## Search among crystals of space group P-62m that contain arsenic for a target maximum atomic spin moment

Sought: a crystal among 8 crystals of space group P-62m that contain arsenic whose maximum atomic spin moment is 2.816 μB, within 0.030 μB. The maximum atomic spin moment is obtained with PBE in the unnamed plane-wave code, for one candidate at a time. Earlier calculations provide the mean nearest-neighbour distance of every candidate. The values are shown below.

```
candidate   mean nearest-neighbour distance (Å)
MnRuAs                                     2.52
Mn3Ru3AsP2                                 2.44
MnFeAs                                     2.42
CrFeAs                                     2.39
CrCuAs                                     2.52
Mn3Pd3AsP2                                 2.49
CrNiAs                                     2.41
Mn3Co3AsP2                                 2.31
```

For crystals of space group P-62m that contain arsenic, earlier results indicate that the mean nearest-neighbour distance and the maximum atomic spin moment mostly rise together. Candidates were therefore chosen on this basis. For the first candidate, Mn3Ru3AsP2, a value of 3.436 μB is found. With the result too high, Mn3Co3AsP2 is taken next, as its mean nearest-neighbour distance of 2.31 Å is smaller. It gives 2.841 μB. The target 2.816 μB is thereby met, so this crystal was taken as the one looked for.